The aim is to find the biaxial strain in the (001) plane at which ZrTi3Si4 (Pm) has a mean nearest-neighbour distance of 2.52 Å to within 0.01 Å. Each run is a PBE calculation in VASP. Runs are restricted to -3, -2, -1 and 0 %, with no intermediate settings possible.

The search begins at -1 %, with a result of 2.50 Å. The search moves to 0 %, because the value is too low and stretching a crystal usually moves its atoms apart. The result there is 2.52 Å. That matches the target of 2.52 Å within the tolerance, and the search stops here.